Finding the biaxial strain in the (001) plane that gives SiGeO4 (Cmmm) its wanted volume per atom

For SiGeO4 (Cmmm), we search for the biaxial strain in the (001) plane that brings the volume per atom to 8.97 Å³, within 0.02 Å³. Each run uses PET-OMat-S in UPET 0.3.1. The available runs use -1.5, -0.75, 0, +0.75 and +1.5 %, and nothing lies in between.

The search begins at 0 %, which gives 8.87 Å³. The current result is too low. Since stretching a crystal usually gives it more volume, the next run moves to +1.5 %, which gives 9.07 Å³. From a straight line through the last two points, the target lies at about +0.75 %. The nearest setting, +0.75 %, gives 8.97 Å³. This meets the target of 8.97 Å³ within the tolerance, after three runs in total.